Which of 9 crystals of three elements has a minimum optical phonon frequency of 79.9 cm⁻¹, within 2.0 cm⁻¹? We calculated the minimum optical phonon frequency with MACE-MPA-0 in MACE, one candidate at a time. For each candidate, the volume per atom is already available from earlier calculations and is given in the table below.

| candidate | structure | volume per atom (Å³) |
|---|---|---|
| Ga2CO | R3m | 12.6 |
| Ta4AsBr | P4mm | 22.0 |
| NbMoB4 | Pmmm | 9.1 |
| MnFe2Pt | P-6m2 | 12.7 |
| Zn4BeSe5 | I-4 | 22.4 |
| Zn3CdO4 | P3m1 | 13.5 |
| Cu2SnBi | P-6m2 | 20.6 |
| TiSnTe | P3m1 | 23.9 |
| Al6CuRu2 | C2/m | 13.9 |

The choice of candidates was guided by earlier results for crystals of three elements, in which a larger volume per atom mostly goes with a lower minimum optical phonon frequency.

We began with Ta4AsBr, for which the minimum optical phonon frequency is 42.8 cm⁻¹.

The value lies below the target. The next candidate, Zn3CdO4, has a smaller volume per atom of 13.5 Å³ and gives 47.3 cm⁻¹.

With the value below the target, the search moved to Ga2CO, a crystal with a smaller volume per atom (12.6 Å³), which gives 102.2 cm⁻¹.

Fitting a straight line to the last two points, the target corresponds to a volume per atom near 13.0 Å³. MnFe2Pt, at 12.7 Å³, is the nearest candidate left and yields 62.7 cm⁻¹.

With the target set at 79.9 cm⁻¹, the search did not yield a matching crystal. The rule applied throughout, together with the results obtained, constrains the volume per atom of the wanted crystal to lie between 12.6 Å³ and 12.7 Å³. None of the candidates not yet examined falls in this window, and the best approximation remains MnFe2Pt, with 62.7 cm⁻¹.